We have 8 crystals that contain indium. We want one with a formation energy of -0.2021 eV/atom, give or take 0.0300 eV/atom. Each candidate is calculated separately with PBE in GPAW.

We do know the mean atomic mass of every candidate. The table lists it:

```
candidate	structure	mean atomic mass (u)
Sc4AlInOs2	Pmmm	87.8
Zn6InBi	R-3m	89.5
AlIn3P4	P-43m	61.9
YInN2	R-3m	57.9
Ga2InSbAs2	P3m1	87.6
LiInSe2	I-42d	69.9
KInPt	half-Heusler	116.3
In6SbAsP4	C2	84.1
```

We can lean on earlier results for crystals that contain indium. In those, the formation energy is mostly higher where the mean atomic mass is higher. So we pick candidates with that in mind.

We start with YInN2. The result is -0.7077 eV/atom. Below target. We go to In6SbAsP4, with its higher mean atomic mass of 84.1 u, and get -0.2143 eV/atom. That is close enough to the target. This crystal is the one, and it took two runs to find.